Using PBEsol as run in VASP 6.6.1, calculations are performed for AlP (NiAs type) at several values of the share of Al replaced by In until its density lies within 0.10 g/cm³ of 5.29 g/cm³. The calculations are possible at the settings 0, 12.5, 62.5, 75 and 100 % and at no others.

As a starting point, a run at 12.5 % yields 3.46 g/cm³. The value lies below the target. Since one run alone does not indicate the direction to take, a second calculation is done at 75 %, which gives 5.24 g/cm³. This is close enough to the target to end the search, which took two runs in total.